Among 13 crystals that contain chlorine, we seek one with a band gap of 7.3 eV, allowing a deviation of 0.2 eV. Each candidate is calculated separately with r2SCAN, using the unnamed plane-wave code.

The table below gives the mean atomic mass of each candidate, which was already known before the search began.

| candidate | mean atomic mass (u) |
|---|---|
| CsCl (R-3m) | 84.18 |
| AgWCl3 (cubic perovskite) | 79.61 |
| NaZnCl3 (cubic perovskite) | 38.94 |
| LuBi2ClO4 (P4/mmm) | 86.55 |
| Cs3Cl2 (P-3m1) | 93.93 |
| AgCl (CsCl type) | 71.66 |
| AlCl3 (C2/m) | 33.33 |
| BeCl2 (Ibam) | 26.64 |
| HfPdCl3 (cubic perovskite) | 78.25 |
| LaCl3 (P6_3/m) | 61.31 |
| CuCl2 (C2/m) | 44.82 |
| KSrCl3 (cubic perovskite) | 46.61 |
| AgCl (NiAs type) | 71.66 |

Among crystals that contain chlorine, earlier results indicate that a higher mean atomic mass mostly goes with a smaller band gap, so the search was steered by the mean atomic mass of each candidate.

1. For AgCl (CsCl type), the first crystal tried, the result is 1.2 eV.
2. The result is too low. A crystal with a lower mean atomic mass is chosen next, namely AlCl3, with 33.33 u, and the calculation gives 5.9 eV.
3. Being below the target, this calls for a lower mean atomic mass. The next candidate is therefore BeCl2, whose mean atomic mass of 26.64 u leads to 7.2 eV.

With this the search ended, since this crystal meets the target of 7.3 eV, after three runs in total.